# Determination of the strain along [001] under uniaxial stress that gives C (diamond) the required volume per atom

At which strain along [001] under uniaxial stress does C (diamond) attain a volume per atom of 5.560 Å³, within a tolerance of 0.006 Å³? Calculations with non-SCC DFTB in DFTB+ are used to answer this. Calculations are available only at the following settings: -3, -2, -1 and 0 %.

A first calculation is carried out at 0 %. It gives 5.681 Å³. The present value is too high. As stretching a crystal usually gives it more volume, the appropriate next setting is -2 %. The calculation at this setting gives 5.600 Å³. From the last two points, a linear estimate puts the target at roughly -3.0 %. Using -3 %, the nearest available setting, the calculation gives 5.561 Å³. The result at -3 %, 5.561 Å³, lies within the tolerance, and the search ends after three runs.